### A prescribed mean nearest-neighbour distance for NbSeS (single layer) and the share of Se replaced by Te required to reach it

Calculations with LDA, performed with the unnamed code, are used to establish at which share of Se replaced by Te the mean nearest-neighbour distance of NbSeS (single layer) comes to 2.494 Å within 0.003 Å. The settings open to calculation are restricted to 0, 33.3, 66.7 and 100 %.

The starting point is 33.3 %, for which 2.502 Å is found. This exceeds the target, but one run alone does not reveal how the value responds to the setting. A second run at 100 % gives 2.549 Å.

The last step went in the wrong direction, so the next run is made at 0 %, on the other side. It gives 2.485 Å. Between 0 % and 33.3 %, which are adjacent among the available settings, the result passes through the target of 2.494 Å. Neither setting, however, gives a value within the tolerance. The nearest value, 2.502 Å, is found at 33.3 %, and a straight line between the two results meets the target at about 18 %.